The question taken up next concerns Fe2P (P-62m): which share of P replaced by As gives it a volume per atom of 12.059 Å³, to within 0.080 Å³? It is settled by calculations with PET-OMat-S in UPET 0.3.1. Calculations are available at 0, 33.3, 66.7 and 100 % and at no other settings.

We begin at 100 %, where the calculation yields 12.548 Å³.

Too high a value from the first run, made at the end of the available range, leaves only one direction open. The next run therefore uses 33.3 % and gives 11.447 Å³.

A linear estimate from the last two results puts the target near 70 %. The closest setting that can be used is 66.7 %, where the result is 12.047 Å³.

Here the result agrees with the target of 12.059 Å³ to within the tolerance, and the search closes after three runs.

For reference, the table below lists every run in the sequence in which it was made.

<table>
<tr><th>share replaced (%)</th><th>volume per atom (Å³)</th></tr>
<tr><td>100</td><td>12.548</td></tr>
<tr><td>33.3</td><td>11.447</td></tr>
<tr><td>66.7</td><td>12.047</td></tr>
</table>